**A chosen transverse speed of sound sought among crystals of the CsCl type**

Target: a transverse speed of sound of 3.2 km/s within 0.1 km/s, among 15 crystals of the CsCl type. Each candidate is calculated in turn with PBEsol in GPAW.

Below are the mean nearest-neighbour distances of all candidates, as calculated earlier.

| candidate | mean nearest-neighbour distance (Å) |
|---|---|
| MgAu | 2.824 |
| WMo | 2.720 |
| SrCd | 3.446 |
| TaMo | 2.769 |
| BaSr | 4.149 |
| PtBi | 3.002 |
| SrTl | 3.480 |
| HfPt | 2.853 |
| FeSi | 2.377 |
| MnCo | 2.439 |
| NbW | 2.775 |
| TiRu | 2.638 |
| PtSn | 2.878 |
| CePt | 3.041 |
| BaHg | 3.558 |

Among crystals of the CsCl type, those with a larger mean nearest-neighbour distance have mostly had a lower transverse speed of sound in earlier results, which guides the search.

For PtSn, the first candidate, transverse speed of sound is 0.6 km/s. Below the target, so a smaller mean nearest-neighbour distance is tried next. MnCo, at 2.439 Å, gives 3.7 km/s. A straight line through the last two results gives a mean nearest-neighbour distance of about 2.510 Å. The nearest candidate left, TiRu with 2.638 Å, gives 3.6 km/s. The result is too high, which points to a larger mean nearest-neighbour distance. The next candidate is therefore NbW, with a mean nearest-neighbour distance of 2.775 Å, and it gives 2.5 km/s. The last two results, joined linearly, point to a mean nearest-neighbour distance of about 2.688 Å. Of those left, WMo is closest (2.720 Å). Result 3.1 km/s. This crystal is the one looked for, and the search ends here.